### Adjustment of share of Se replaced by S toward a set density for GeSnTeSe (R3m)

The density of GeSnTeSe (R3m) was to be brought to 6.14 g/cm³, within 0.02 g/cm³, by choosing the share of Se replaced by S. Each run used LDA in SIESTA. Runs were possible only at 0, 33.3, 66.7 and 100 %.

A first calculation at 0 % returned 6.28 g/cm³. An initial value above the target, obtained at the limit of the range, left settings on only one side to try. Next was 33.3 %: 6.14 g/cm³. The result fell inside the tolerance, so no further runs were made. The search took two runs.